Question: at which biaxial strain in the (001) plane does the volume per atom of TiNbSi4 (C2/m) reach 14.061 Å³, within 0.040 Å³? I answer it with PBEsol calculations in GPAW 26.7.0. The settings available to me are -1.5, 0, +1.5 and +3 %, and no others.

At 0 % the first run gives 14.347 Å³.

Stretching a crystal usually gives it more volume. With the current value too high, that points me to -1.5 %, and the run there gives 14.074 Å³.

That is inside the tolerance, and I need no further runs.